Which pressure brings CrPC (R-3m) to the target lattice parameter c?

Using rev-vdW-DF2 in VASP 6.6.1, we look for the pressure at which CrPC (R-3m) has a lattice parameter c of 32.32 Å, give or take 0.04 Å. Calculations are only available at the following settings: 0, 1, 2 and 3 GPa.

To begin with, we calculate at 0 GPa and get 32.63 Å. With the value too high at this point, the physics helps: pressure usually shortens the lattice parameters. Following that, the next setting is 2 GPa, which gave 32.08 Å.

A linear estimate based on the last two runs gives about 1.1 GPa. The closest available choice is 1 GPa, which yields 32.32 Å. This meets the target of 32.32 Å within the tolerance, so no further runs are needed.

Here is a summary of all the runs above, listed in the order we ran them.

\begin{tabular}{lr}
\hline
pressure (GPa) & c (Å) \\
\hline
0 & 32.63 \\
2 & 32.08 \\
1 & 32.32 \\
\hline
\end{tabular}